## On the biaxial strain in the (100) plane required for a given volume per atom of Cd6TeSe5 (Cm)

Calculations with LDA, performed in VASP, are used to determine the biaxial strain in the (100) plane at which Cd6TeSe5 (Cm) attains a volume per atom of 28.47 Å³, to within 0.04 Å³. The set of settings at which calculations were possible is limited to -1.6, -0.8, 0, +0.8 and +1.6 %.

At +1.6 %, the initial run yields 28.63 Å³. The value obtained so far is too high. Since stretching a crystal usually gives it more volume, the next run uses 0 %, which gives 28.25 Å³. A straight line through the last two results reaches the target at about +0.93 %. The nearest available setting is +0.8 %, which gives 28.44 Å³. Since this agrees with the target of 28.47 Å³ to within the tolerance, the search concludes after three runs.

All of the calculations mentioned in the preceding paragraphs are summarised below in chronological order.

```
strain (%)  volume per atom (Å³)
1.6                        28.63
0                          28.25
0.8                        28.44
```